Which of 11 crystals of space group Cmc2_1 has a mean nearest-neighbour distance of 1.989 Å within 0.040 Å? Candidates are calculated one after the other with PBEsol in GPAW 26.7.0. The table below gives the mean atomic mass for each candidate.

```
candidate	mean atomic mass (u)
GeSnSe2	87.32
SiC	20.05
AlGa2As3	65.20
GeSnS2	63.86
MoCS	46.67
ScIn2N3	52.77
Cd3TeSe2	103.80
K2S3	34.88
AlB2N3	15.10
Al3PN2	23.32
TaVO4	49.31
```

The selection uses a trend from earlier results for crystals of space group Cmc2_1: where the mean atomic mass is higher, the mean nearest-neighbour distance is mostly larger. Starting with K2S3, the result is 2.506 Å. Too high. Moving to a lower mean atomic mass, the next run is AlB2N3 (mean atomic mass 15.10 u), with a result of 1.629 Å. A straight line through the last two results puts the target at a mean atomic mass of about 23.22 u. Of the remaining candidates, Al3PN2 comes nearest (23.32 u), and it gives 1.986 Å. This is the required crystal. The search is complete after three runs.